The question here is at which strain along [100] under uniaxial stress the minimum direct gap of Al4GaInN6 (Cm) reaches 2.98 eV, within 0.01 eV. Calculations with r2SCAN in GPAW 26.7.0 answer it. Before these calculations, the structures were relaxed with PBEsol, which is a different method from the one used for the values here. Since the calculations can only be done at -2.25, -1.5, -0.75 and 0 %, the question really comes down to which of these settings gets closest.

A first run at 0 % gives 2.84 eV. Starting at an extreme setting has a useful consequence here: the value was too low, so every remaining candidate lies on the same side. The next run used −0.75 % and returned 2.89 eV. A linear estimate from the last two runs suggests −2.10 %. I ran the nearest available setting, −2.25 %, and got 2.98 eV. That is within the tolerance, so the search stops here.